Determination of the thickness of a film with (110) faces that sets the mean nearest-neighbour distance of ZnO (zinc blende)

At which thickness of a film with (110) faces does the mean nearest-neighbour distance of ZnO (zinc blende) come to 1.917 Å, to within 0.002 Å? Calculations with PBE in CP2K are used to find out. Permitted settings for the runs: 4.9, 6.5, 8.2 and 9.8 Å.

A first calculation at 8.2 Å yields 1.947 Å. This is above the target. Since one run does not show which direction to take, a second run is made at 4.9 Å. It gives 1.917 Å. The deviation from the target is within the tolerance, which ends the search.